At which pressure does the volume per atom of PbTe (rock salt) reach 32.598 Å³, within 0.050 Å³? Calculations with LDA in SIESTA 5.4.2 can answer this. Runs were possible at a fixed set of settings only. These were 0, 0.5, 1 and 1.5 GPa.

We start at 0 GPa. The result is 32.913 Å³.

The current value is too high. Here the physics helps, since pressure lowers the volume per atom. The next setting is therefore 1 GPa. It gives 32.282 Å³.

Draw a straight line through the last two points. It reaches the target near 0.50 GPa. At 0.5 GPa, the nearest option, the result is 32.590 Å³.

That is within the tolerance, and the search ends.